It is to be found which of 11 crystals that contain aluminium reaches an effective electron mass of 0.53 mₑ to within 0.03 mₑ. For this, r2SCAN+rVV10 calculations in VASP are run on one candidate at a time. The crystal structures had been relaxed with r2SCAN before these calculations were made. The band gap of each candidate, as known from earlier calculations, is listed in the following table.

| candidate | structure | band gap (eV) |
|---|---|---|
| ZnAlGaS4 | I-4 | 3.5 |
| La2ScAlO6 | C2/m | 4.5 |
| La2LuAl3O9 | P-3m1 | 3.8 |
| Al2CO | P-4m2 | 1.4 |
| LaLuAl2O6 | P4/mmm | 3.7 |
| AlGa5Sb6 | P3m1 | 0.5 |
| AlIn3O6 | R3 | 2.4 |
| LaAl2BiO6 | P4/nbm | 3.4 |
| ScAlO3 | R32 | 4.9 |
| AlB4N5 | R3m | 3.4 |
| TaAl2BiO8 | P2 | 2.0 |

Earlier results for crystals that contain aluminium show that those with a larger band gap mostly have a larger effective electron mass. This trend is used to guide the choice of candidates.

A first calculation was made for AlB4N5, giving 0.48 mₑ. To bring the result up, a candidate with a larger band gap is needed. The next calculation is for ZnAlGaS4, with a band gap of 3.5 eV, and gives 0.28 mₑ. Contrary to the rule of thumb, ZnAlGaS4 gave a value further from the target, which shows that the band gap does not decide the matter alone. The search was then continued. To bring the result up, a candidate with a larger band gap is needed. The next calculation is for La2LuAl3O9, with a band gap of 3.8 eV, and gives 0.52 mₑ. The target of 0.53 mₑ is met by this crystal, so the search is ended here.